### Finding a target maximum zone-centre phonon frequency without LO shift among crystals of space group P4/mmm

This entry searches 9 crystals of space group P4/mmm for a maximum zone-centre phonon frequency without LO shift of 176.6 cm⁻¹, within 30.0 cm⁻¹. Each candidate is calculated in turn with PET-MAD-S 1.6 in UPET.

Below is the mean nearest-neighbour distance for every candidate. These values were calculated earlier.

```
candidate,mean nearest-neighbour distance (Å)
MoS2O9,1.713
CsGeI2Cl,3.042
AlTlAs2,2.778
Na2TiWO6,2.022
BaSrLi2Br6,2.770
TiAl2Cu,2.620
YSc2N3,2.254
Hg2Pt,2.800
Hf3TiC4,2.243
```

For crystals of space group P4/mmm, the maximum zone-centre phonon frequency without LO shift mostly falls as the mean nearest-neighbour distance rises. Earlier results show this. The choice of the next candidate follows it. The search starts with CsGeI2Cl. The result is 83.4 cm⁻¹. Below the target. The search turns to Hg2Pt, whose mean nearest-neighbour distance is 2.800 Å, a smaller value. Its result is 162.2 cm⁻¹. The search ends with this crystal, after two runs. Its result is within the tolerance.